**Which of the crystals of space group P4/mmm has the wanted shear modulus**

Among 12 crystals of space group P4/mmm, we look for one whose shear modulus is 65.38 GPa, to within 2.00 GPa. Each candidate is calculated separately with SevenNet-0, using SevenNet.

Before starting, it helps to recall the volume per atom of the candidates, known from earlier calculations:

```json
[
  {"candidate": "Th2SiGeTe2", "volume per atom (Å³)": 27.1},
  {"candidate": "ZrHfGe2O6", "volume per atom (Å³)": 13.9},
  {"candidate": "Mn2ZnNi", "volume per atom (Å³)": 13.0},
  {"candidate": "TaNb2Ru3", "volume per atom (Å³)": 16.2},
  {"candidate": "Sr3HfSn2O9", "volume per atom (Å³)": 14.0},
  {"candidate": "MnCoNi6", "volume per atom (Å³)": 11.0},
  {"candidate": "Mn5Ni4Pt", "volume per atom (Å³)": 13.0},
  {"candidate": "Ca2VNiO6", "volume per atom (Å³)": 11.1},
  {"candidate": "YVRu2", "volume per atom (Å³)": 16.5},
  {"candidate": "LuGaIn2", "volume per atom (Å³)": 22.7},
  {"candidate": "Nb4WMo5", "volume per atom (Å³)": 16.9},
  {"candidate": "Ca2SbF", "volume per atom (Å³)": 25.5}
]
```

To choose among the candidates, we use a trend seen in earlier results for crystals of space group P4/mmm: those with a larger volume per atom mostly show a lower shear modulus.

1. We begin with Mn5Ni4Pt, which gives 27.99 GPa.
2. Since the value is too low, the next candidate should have a smaller volume per atom. We take MnCoNi6, with 11.0 Å³, which gives 64.56 GPa.

This is close enough to the target, so we have found the crystal in question.